For Fe2Ni3Pt3 (Cmmm), I look for the pressure at which the volume per atom comes to 12.269 Å³, within 0.050 Å³, using MACE-MPA-0 in MACE. I can run the calculations at 0, 5, 10, 15 and 20 GPa and at no other settings.

The first result, at 0 GPa, is 13.198 Å³. At this point the result is too high, and pressure lowers the volume per atom. That points to 10 GPa, and the run there gives 12.665 Å³. The step helps but falls short, so 20 GPa is next. It gives 12.247 Å³. It falls within the tolerance, which ends the search after three runs.